**Matching a wanted bulk modulus within crystals of space group Pa-3**

Search over 9 crystals of space group Pa-3 for a bulk modulus of 43.8 GPa, within 3.0 GPa. One PET-OMat-S calculation per candidate, run in UPET 0.3.1. From earlier calculations, the formation energy of each candidate is known:

```json
[
  {"candidate": "GaAs", "formation energy (eV/atom)": -0.196},
  {"candidate": "PtP2", "formation energy (eV/atom)": -0.701},
  {"candidate": "AlSb", "formation energy (eV/atom)": -0.036},
  {"candidate": "NiP2", "formation energy (eV/atom)": -0.396},
  {"candidate": "PtAs2", "formation energy (eV/atom)": -0.515},
  {"candidate": "RuTe2", "formation energy (eV/atom)": -0.320},
  {"candidate": "PdP2", "formation energy (eV/atom)": -0.416},
  {"candidate": "PdSe2", "formation energy (eV/atom)": -0.268},
  {"candidate": "NiAs2", "formation energy (eV/atom)": -0.241}
]
```

Earlier results for crystals of space group Pa-3 show that those with a higher formation energy mostly have a lower bulk modulus. This guides the choice of the next candidate.

Run 1, PdP2: 139.6 GPa. Too high. AlSb, whose formation energy is -0.036 eV/atom, is higher in formation energy and gives 45.5 GPa. This crystal matches the target within the tolerance, which ends the search after two runs.